### Screening crystals of space group Pm-3m for a given mean nearest-neighbour distance

This section identifies which of 11 crystals of space group Pm-3m reaches a mean nearest-neighbour distance of 2.960 Å to within 0.070 Å. Each candidate is calculated in turn with LAK in VASP 6.6.1.

For each candidate, the mean atomic mass is available in advance, as listed below.

```
candidate  mean atomic mass (u)
Mg3PbS4                   51.04
Mg3CuO4                   25.06
Mg3SnO4                   31.95
Te                       127.60
Sr3SbN                    79.73
Sr3BiN                    97.17
Ca3AsBr3                  62.12
S                         32.06
Cs12BiSb3                135.57
Cs12Bi3Sb                146.48
Ti3AlC                    36.52
```

For crystals of space group Pm-3m, earlier results indicate that the mean nearest-neighbour distance is mostly larger where the mean atomic mass is higher. This trend guides the search.

For Cs12BiSb3, the first candidate, the mean nearest-neighbour distance comes out as 4.039 Å.

This is above the target, so a crystal with a lower mean atomic mass is next: Ca3AsBr3, with 62.12 u. It gives 2.979 Å.

The search is thus complete after two runs, with this crystal as the result.